Out of 10 crystals that contain molybdenum, I want one whose density of states near the Fermi level comes to 0.610 states/eV per atom within 0.010 states/eV per atom. The calculations use r2SCAN in VASP, and I do them for one candidate at a time.

For each candidate, the volume per atom is known from earlier calculations:

| candidate | structure | volume per atom (Å³) |
|---|---|---|
| MoSi | Cmmm | 14.2 |
| NbMo | Imm2 | 16.7 |
| LiMoSe2 | R-3m | 17.9 |
| HfMo2N3 | P-3m1 | 10.6 |
| TaMo3N4 | P2/m | 10.2 |
| W3Mo | R-3m | 15.7 |
| TaCrMo2N4 | P-6m2 | 9.8 |
| MoSi2 | I4/mmm | 13.4 |
| TiMo7 | Cmmm | 15.7 |
| HfMo | Cmmm | 18.2 |

Among crystals that contain molybdenum, a larger volume per atom has mostly gone with a higher density of states near the Fermi level in earlier results, so I chose the next candidate on that basis.

I began with HfMo2N3. Its density of states near the Fermi level comes out as 0.490 states/eV per atom.

The value lies below the target, which points to a larger volume per atom. The next candidate is MoSi2, with 13.4 Å³, and it yields 0.070 states/eV per atom.

This is against the rule of thumb: MoSi2 lies further from the target than before. Other factors besides volume per atom play a part, so I keep searching. Since the result is below the target, I picked a crystal with a larger volume per atom: LiMoSe2, at 17.9 Å³. It gives 0.760 states/eV per atom.

A straight line through the last two results puts the target at a volume per atom of about 16.9 Å³. Of the remaining candidates, NbMo comes nearest (16.7 Å³), and it gives 0.608 states/eV per atom.

This is the crystal I was looking for, so the search ends here.